Target: a minimum direct gap of 0.978 eV ± 0.040 eV for WMo2S6 (Cm). Setting varied: number of layers. Method: optB88-vdW, run in SIESTA. Relaxation of the structures was done first, with PBE+D3(BJ). Runs are possible only at the following settings: 1, 2, 3 and 4 layers.

A first run at 4 layers yields 0.853 eV. The value from the first run, taken at an end of the range, is too low. This leaves the settings on one side only, and 2 layers comes next, giving 1.125 eV.

The target lies between the results at 2 layers and 4 layers, so the next run is at 3 layers. It gives 0.953 eV. That is within the tolerance. The search stops here, after three runs.